Which of 13 crystals of space group R3 has a shear modulus of 21.10 GPa, within 2.00 GPa? Candidates are calculated one after another with MACE-MPA-0 in MACE.

For each candidate, the mean nearest-neighbour distance from previous calculations is shown in the table below.

\begin{tabular}{lr}
\hline
candidate & mean nearest-neighbour distance (Å) \\
\hline
ScRuBi2O6 & 2.1288 \\
MgSc2HfO6 & 2.0610 \\
Mn2NiSnO6 & 1.9965 \\
Na2ZrMoO6 & 2.0523 \\
Ni3IrSi4 & 2.3733 \\
Ti2AlCuO6 & 1.9135 \\
ScIn3O6 & 2.1270 \\
Ga5SbAs4P2 & 2.4429 \\
MnSnS3 & 2.5300 \\
Lu4ScAl2GaO12 & 2.0144 \\
YScBi2O6 & 2.2078 \\
SrCdSn2O6 & 2.1391 \\
Zn4Si3GeO12 & 1.8512 \\
\hline
\end{tabular}

Earlier results for crystals of space group R3 show that those with a larger mean nearest-neighbour distance mostly have a lower shear modulus. This is used to guide the choice of candidates. The search starts with Ni3IrSi4, for which 61.83 GPa is obtained. The result is too high. MnSnS3, whose mean nearest-neighbour distance is larger at 2.5300 Å, follows and gives 21.70 GPa. A value of 21.70 GPa is obtained for MnSnS3, meeting the target of 21.10 GPa. Two runs were needed in total.